Here, r2SCAN calculations in VASP locate the share of Sr replaced by Ca that gives Sr2InPd2 (C2/c) a mean nearest-neighbour distance of 2.868 Å to within 0.005 Å. Runs are possible at 0, 25, 50, 75 and 100 % only.

The first run, at 50 %, gives 2.898 Å. Too high so far. Since one run cannot show the direction, the search tries 75 % next, which gives 2.867 Å. This lies within the tolerance, so the search stops here.